Goal: an electronic permittivity of 3.364 for Cs2YAgCl6 (Fm-3m), within 0.005, by choice of biaxial strain in the (001) plane. The runs are done with PBEsol in VASP. Only the settings -2, -1, 0, +1 and +2 % are available for runs.

The first run, at 0 %, gives 3.317. Too low, but a single point does not tell the direction. The second run, at -1 %, gives 3.339.

The last two runs define a line that meets the target near -2.1 %. Running at -2 %, the nearest setting, gives 3.361. The value is close enough to the target, so the search ends after three runs.